The task is to find the biaxial strain in the (0001) plane that brings the band gap of ScAl2GaO6 (R3) to 4.849 eV within 0.020 eV. I use LDA in CP2K for each run. I did not relax the structures again, as this had been done beforehand with PBEsol. I can only carry out calculations at -2.25, -1.5, -0.75 and 0 % and at no other setting.

I start at -2.25 %, which gives 4.964 eV.

Starting from the extreme setting gave a value that is too high, so I move inward to -0.75 %. The result is 4.721 eV.

A linear estimate from the last two runs puts the target at about -1.54 %. I use the nearest setting, -1.5 %, and obtain 4.846 eV.

That is close enough to the target of 4.849 eV, and I stop.